I sought, among 9 crystals that contain selenium, a crystal with a density of 6.733 g/cm³ within 0.100 g/cm³. The density was computed with PET-OMat-S in UPET 0.3.1, one candidate at a time. The table below gives the mean atomic mass of every candidate, which was known before the search began.

| candidate | mean atomic mass (u) |
|---|---|
| Ge3SeS2 (P-3m1) | 60.16 |
| CdHg3TeSeS2 (Amm2) | 123.11 |
| MgPb2Se2S (P-3m1) | 104.78 |
| GaCd2CuSe4 (I-42m) | 84.25 |
| Li2Ga2TeSe3 (Fmm2) | 64.73 |
| GaIn2Te2Se (Immm) | 105.59 |
| Mg4Se3S (P-6m2) | 45.77 |
| TaNbSe8 (P422) | 90.56 |
| ScCuSe2 (I-42d) | 66.61 |

For crystals that contain selenium, previous results indicate that the density is mostly higher when the mean atomic mass is higher. This tells me which candidate to take next.

A first calculation, for ScCuSe2, gives 4.488 g/cm³.

Since the value falls short of the target, the next candidate should have a higher mean atomic mass. I chose MgPb2Se2S (104.78 u) and obtained 6.707 g/cm³.

That matches the target of 6.733 g/cm³, and the search among the crystals is complete.